To find a minimum direct gap of 2.0 eV, within 0.1 eV, among 10 crystals that contain selenium, we calculate the minimum direct gap of single candidates in turn, with PBEsol+D3(BJ) in GPAW 26.7.0. The atomic positions and cell shapes come from an earlier relaxation with r2SCAN+D3(BJ).

The following table gives the mean atomic mass of all candidates, known before the search begins.

```
candidate,mean atomic mass (u)
In4Se3S (P3m1),91.03
GaSe (C2/m),74.35
Bi5AsTe5Se4 (P3m1),138.25
GaSb3Te2SeS3 (Cm),86.54
AlSe (C2/m),52.98
Bi2Se3 (R-3m),130.97
Al2TeSe (P-6m2),65.13
Sn4Se7S (Pm),88.31
Ga8Te2Se3S3 (Cm),71.63
Sn2SeS3 (P3m1),68.76
```

We let earlier results for crystals that contain selenium guide the choice. In those, a higher mean atomic mass mostly came with a smaller minimum direct gap.

We begin with GaSe, for which the calculation gives 1.4 eV. The value lies below the target. Moving to a lower mean atomic mass, we calculate Al2TeSe, whose mean atomic mass is 65.13 u, and get 1.1 eV. For Al2TeSe, the result went the wrong way despite the rule of thumb. Clearly the mean atomic mass does not decide everything, and the search goes on. Since we are below the target, we choose a crystal with a lower mean atomic mass. AlSe, at 52.98 u, gives 2.0 eV. This is the crystal we were looking for, and the search ends here after three runs.